**A search by minimum direct gap among crystals of three elements**

Question: which of 10 crystals of three elements has a minimum direct gap of 1.287 eV, within 0.100 eV? The minimum direct gap is calculated with AM05 in Quantum ESPRESSO 7.5, one candidate at a time. Each candidate has a known formation energy from earlier work. The values are these:

| candidate | structure | formation energy (eV/atom) |
|---|---|---|
| BaLiBi | P-6m2 | -0.7843 |
| YTaO4 | I-4m2 | -3.1585 |
| LaNbO4 | P-4m2 | -2.7763 |
| CsRbBr2 | P4/mmm | -1.7563 |
| ZrCoSb | half-Heusler | -0.7864 |
| LaScO3 | P3m1 | -3.3042 |
| YAlO3 | R32 | -3.0567 |
| VFeSb | half-Heusler | -0.2397 |
| VFeBi | half-Heusler | 0.1894 |
| ScAlO3 | R-3 | -3.1597 |

The choice rests on earlier results for crystals of three elements. In these, the minimum direct gap mostly falls as the formation energy rises. First candidate: BaLiBi, giving 0.341 eV. Too low. Next comes a crystal with a lower formation energy, CsRbBr2 (-1.7563 eV/atom). Result: 4.104 eV. By a linear estimate the target lies at a formation energy near -1.0287 eV/atom. Among those left, ZrCoSb is closest (-0.7864 eV/atom). Its result: 1.796 eV. The search ends without a match. The results so far and the search rule place the wanted formation energy between -0.7864 eV/atom and -0.7843 eV/atom. No untried candidate has a formation energy in that range. The closest result was that of ZrCoSb, at 1.796 eV.